We look for a crystal among 10 crystals that contain palladium with a formation energy of -0.583 eV/atom, to within 0.030 eV/atom. Each run covers one candidate, with PBE in Quantum ESPRESSO 7.5.

Earlier calculations have already provided the volume per atom of every candidate:

```
candidate	structure	volume per atom (Å³)
Zr2Pd12Si3Ge	P-6	15.450
Cs2HgPdCl6	I4/mmm	32.212
Ti2TaPd3Ge3	Amm2	15.917
Ni3PdSi3Ge	Pm	13.342
Ni2PdPt	R3m	13.461
CoPd	Fd-3m	13.419
PdTe2	CdI2 type	25.333
MnFeNiPd	Ama2	13.227
NiPdGe	P3m1	14.165
NiPd	R-3m	13.354
```

In earlier results for crystals that contain palladium, the formation energy is mostly lower where the volume per atom is larger. This is used to pick candidates.

Run 1, NiPd: 0.063 eV/atom. Too high. We move to a larger volume per atom and take Ti2TaPd3Ge3 (15.917 Å³), which gives -0.576 eV/atom. The target of -0.583 eV/atom is met, and the search ends with this crystal.